Finding which of the crystals with the Heusler structure reach a wanted density

A density of 13.24 g/cm³, within 0.30 g/cm³, is the target. The 11 candidates are crystals with the Heusler structure, and each is calculated individually with PET-OMAD-S in UPET. For all candidates, the mean atomic mass is known in advance. It is listed in the following table.

<table>
<tr><th>candidate</th><th>mean atomic mass (u)</th></tr>
<tr><td>ScInNi2</td><td>69.29</td></tr>
<tr><td>LaMg2Ag</td><td>73.85</td></tr>
<tr><td>Ta2HgMo</td><td>164.61</td></tr>
<tr><td>YScCu2</td><td>65.24</td></tr>
<tr><td>ScAlCu2</td><td>49.76</td></tr>
<tr><td>TiAlNi2</td><td>48.06</td></tr>
<tr><td>HfInRh2</td><td>124.78</td></tr>
<tr><td>TiInCu2</td><td>72.44</td></tr>
<tr><td>Y2AgAu</td><td>120.66</td></tr>
<tr><td>YPt2Sn</td><td>149.44</td></tr>
<tr><td>ZrCdAg2</td><td>104.84</td></tr>
</table>

Among crystals with the Heusler structure, a higher mean atomic mass mostly goes with a higher density, as earlier results show. The search uses this to choose the next candidate.

1. The first candidate is TiInCu2. Its density comes out as 8.22 g/cm³.
2. A result that is too low calls for a higher mean atomic mass. The candidate HfInRh2 has 124.78 u. It yields 12.64 g/cm³.
3. Being below the target, this calls for a candidate with a higher mean atomic mass. YPt2Sn, at 149.44 u, gives 13.05 g/cm³.

With this result, the target of 13.24 g/cm³ is met within the tolerance. The crystal sought has thus been found.